The mean nearest-neighbour distance of crystals that contain lanthanum and the choice of a crystal

Calculations with r2SCAN in VASP 6.6.1, one candidate at a time, are to find which of 12 crystals that contain lanthanum has a mean nearest-neighbour distance of 2.41 Å within 0.05 Å.

The candidates and their known mean atomic mass are these:

| candidate | structure | mean atomic mass (u) |
|---|---|---|
| LaRh3B2 | P6/mmm | 78.21 |
| LaScTa2O8 | I-4 | 56.15 |
| NaLaHfSnO6 | I-4 | 55.51 |
| La2Y2Al2O9 | P3m1 | 43.57 |
| Sr3LaBi2 | Immm | 136.62 |
| LaB6 | Pm-3m | 29.11 |
| LaGa2 | Imma | 92.79 |
| La2CeIr9 | R3m | 178.99 |
| La2CuAu | P4/mmm | 134.58 |
| LaSn2BiO6 | R-3 | 68.13 |
| LaNi4Pd | Cmmm | 80.02 |
| La2ScAl3O9 | P-3m1 | 36.51 |

Since earlier results for crystals that contain lanthanum mostly pair a higher mean atomic mass with a larger mean nearest-neighbour distance, the search is steered accordingly.

1. Starting with LaSn2BiO6, the result is 2.18 Å.
2. Since the result is too low, LaGa2 is taken next, with its higher mean atomic mass of 92.79 u. It gives 2.82 Å.
3. A straight line through the two latest results suggests a mean atomic mass near 76.99 u. The remaining crystal closest to it is LaRh3B2 (78.21 u), with a result of 2.39 Å.

This crystal is therefore the one sought, found after three runs.